Among 12 elemental crystals, one with a Drude plasma energy of 9.986 eV, within 0.100 eV, is sought. Candidates are calculated one at a time with PBEsol in Elk 10.4.9. Geometries come from a prior relaxation with PBE. The Fermi velocity of each candidate is known from earlier calculations:

```
candidate	structure	mean Fermi velocity (×10⁵ m/s)
In	I4/mmm	14.3
Pd	fcc	2.8
Pt	fcc	4.1
Ta	bcc	5.9
Al	fcc	15.0
Nb	bcc	5.5
Re	fcc	7.2
K	bcc	8.3
Au	fcc	13.1
V	bcc	3.9
Cu	fcc	10.7
Pb	fcc	13.6
```

In earlier results for elemental crystals, the Drude plasma energy is mostly higher where the Fermi velocity is higher. Candidates are chosen accordingly.

Starting with Al gives 12.480 eV.

Since the value is too high, the search moves to a lower Fermi velocity: Cu (10.7 ×10⁵ m/s), giving 8.838 eV.

A linear estimate from the last two results places the target near a Fermi velocity of 12.1 ×10⁵ m/s. The closest remaining candidate is Au, at 13.1 ×10⁵ m/s, giving 8.688 eV.

The result for Au goes the wrong way, showing that Fermi velocity is not all that counts. The search continues. To bring the value up, In with a higher Fermi velocity (14.3 ×10⁵ m/s) is calculated next: 10.024 eV.

In meets the target of 9.986 eV with 10.024 eV, after four runs.